Using r2SCAN+D4 in VASP, runs at several settings of biaxial strain in the (0001) plane are made until the minimum direct gap of La2Te2S (R-3m) lies within 0.020 eV of 1.528 eV. The setting must be one of -3, -1.5, 0, +1.5 and +3 %, as no other runs are possible.

At -3 %, the first run gives 1.244 eV. Result of the first run: too low, at an extreme setting. That leaves the settings on one side only. Next: 0 %, which gives 1.533 eV. This is within the tolerance, so the search ends here.